**Adjusting pressure to obtain a given birefringence for ScInO3 (R3c)**

At which pressure does the birefringence of ScInO3 (R3c) reach -0.069, within 0.001? Calculations with PBEsol in VASP 6.6.1 are used to answer this. Calculations are available at 0, 3, 6, 9 and 12 GPa and at no other settings.

The first run, at 3 GPa, gives -0.072. Because one result cannot indicate the direction, and this one lies below the target, a second point at 0 GPa is calculated. It comes out at -0.069. This lies within the tolerance of the target, and the search ends after two runs.